This search looks for the strain along [0001] under uniaxial stress that gives SiC (P6_3mc) a volume per atom of 10.281 Å³, within 0.010 Å³. All runs use PET-OMAD-S in UPET. The available settings are -0.8, 0, +0.8 and +1.6 %, and no others can be run.

The first result, at 0 %, is 10.349 Å³.

So far the result is too high. The physics helps here: stretching a crystal usually gives it more volume. Following that, we go to -0.8 %, which gives 10.283 Å³.

This is close enough to the target of 10.281 Å³, which ends the search after two runs.